The question is at which biaxial strain in the (0001) plane the minimum direct gap of Al2GaInO6 (R3) reaches 3.33 eV, within 0.01 eV. I answered it with PBEsol calculations in Quantum ESPRESSO. The available settings for runs are -3.6, -2.4, -1.2 and 0 %, and no others.

Starting at 0 % gives 3.13 eV. With the first run at the limit of the range giving a value that was too low, every remaining setting lies on one side of it. Next in line was −2.4 %, which gave 3.33 eV. The result is within the tolerance. The search is finished after two runs.